## Finding the pressure at which CaCo2SnO6 (R32) reaches a chosen volume per atom

Using CP2K and LDA, we search for the pressure at which CaCo2SnO6 (R32) reaches a volume per atom of 9.450 Å³ within 0.020 Å³. Calculations are available only at the following settings: 0, 3, 6 and 9 GPa.

A first calculation at 0 GPa returns 9.585 Å³. Physics tells us that pressure lowers the volume per atom. With the current value too high, the search moves to 6 GPa, which gives 9.326 Å³. Drawing a straight line through the last two points gives an estimate of about 3.1 GPa. We run the nearest setting, 3 GPa, and get 9.450 Å³. We have reached the target of 9.450 Å³ within the tolerance, so we stop.